# Si3Ge3N8 (Imm2): biaxial strain in the (001) plane required for a target minimum direct gap

The question is at which biaxial strain in the (001) plane the minimum direct gap of Si3Ge3N8 (Imm2) reaches 2.65 eV, within 0.02 eV. Calculations with r2SCAN in GPAW answer it. Runs could be performed at 0, +1, +2 and +3 % and at no other settings.

The first run, at 0 %, gives 2.70 eV.

The first run, at the extreme end of the available settings, gives a value above the target, so only the settings on one side remain. The next is +2 %, which gives 2.58 eV.

Drawn through the last two runs, a straight line meets the target at about +0.8 %. The next run is at +1 %, the nearest setting, and gives 2.66 eV.

This falls within the tolerance, which concludes the search.